### Adjusting share of As replaced by Si to obtain a given lattice parameter b for NbAs2 (C2/m)

The aim is to find, by calculation with PBE in CP2K, the share of As replaced by Si for which the lattice parameter b of NbAs2 (C2/m) equals 3.35 Å within 0.01 Å. Calculations are available at 0, 4.17, 8.33 and 12.5 % and at no other settings.

Starting at 0 % gives a value of 3.42 Å.

Too high a value from the first run, made at the end of the available range, leaves only one direction open. The next run therefore uses 4.17 % and gives 3.40 Å.

A straight line through the last two runs reaches the target at about 14.6 %. The nearest available setting is 12.5 %, which gives 3.36 Å.

The target of 3.35 Å is thereby met within the tolerance, after three runs in all.